Target: a maximum zone-centre phonon frequency without LO shift of 440.4 cm⁻¹ for Na2LiCuSe2 (P-6m2), within 2.0 cm⁻¹. The setting to vary is the biaxial strain in the (0001) plane. All runs use PBEsol in the unnamed code. Only -1, -0.5, 0, +0.5 and +1 % can be used. Other settings are not available for runs.

At -0.5 %, the first calculation gives 467.6 cm⁻¹. The value is above the target. One run does not show which way to go. So a second run is made at +0.5 %, giving 449.4 cm⁻¹.

The last two runs define a straight line. It meets the target near +0.99 %. The run is made at +1 %, the nearest setting, and gives 440.5 cm⁻¹. The run at +1 % gives 440.5 cm⁻¹. That meets the target of 440.4 cm⁻¹. The search took three runs.